The goal here is to find, among 14 crystals of three elements, one with a Debye temperature of 187.14 K, within 20.00 K. Candidates were calculated one after another with PBE in the unnamed plane-wave code. Previous calculations already provide the mean nearest-neighbour distance for all candidates. They are collected in the table.

```
candidate              mean nearest-neighbour distance (Å)
Ga2AsP (P-4m2)                                        2.43
TaNb3N4 (C2)                                          2.22
Sr6GaN5 (P6_3/mcm)                                    2.37
Ta2SiC (P4/mmm)                                       2.41
Sc4Se3O3 (R32)                                        2.31
AlGa3Sb4 (Cm)                                         2.69
Nb3CN2 (C2/m)                                         2.19
Al4CoRu3 (Im-3m)                                      2.58
FeHgPt2 (P4/mmm)                                      2.71
NbRuSb (half-Heusler)                                 2.68
GaIn4Sb5 (I-4m2)                                      2.83
YGaO3 (R32)                                           2.09
Mo2P3F3 (Cmmm)                                        2.15
TaVW2 (P2/m)                                          2.71
```

Within crystals of three elements, the mean nearest-neighbour distance and the Debye temperature have mostly moved in opposite directions in earlier results: a larger mean nearest-neighbour distance, a lower Debye temperature. That helps decide where to look. Starting with Sc4Se3O3, the calculated Debye temperature is 384.15 K. The result lies above the target. We therefore moved to a larger mean nearest-neighbour distance and tried Al4CoRu3 (2.58 Å), which gives 529.76 K. With Al4CoRu3 the value went the wrong way, contrary to the rule of thumb. Clearly the mean nearest-neighbour distance does not decide everything, and the search goes on. Since the value is too high, the next candidate should have a larger mean nearest-neighbour distance. That is GaIn4Sb5, at 2.83 Å, and it yields 197.18 K. So this is the crystal we were after, and no further candidates need checking.